Calculations with PET-OMat-S+D3(BJ) in UPET determine which strain along [100] under uniaxial stress brings the isotopically pure lattice thermal conductivity at 300 K of GeO2 (rutile) to 38.6 W/(m K), within 0.2 W/(m K). The settings at which a run can be performed are -1, 0, +1 and +2 %, and no intermediate values are available.

Starting point: 0 %, with a result of 39.9 W/(m K). The value is too high. With a single run the direction is unknown, so a second run follows at +1 %, giving 38.6 W/(m K). With this result inside the tolerance of the target, the search is complete.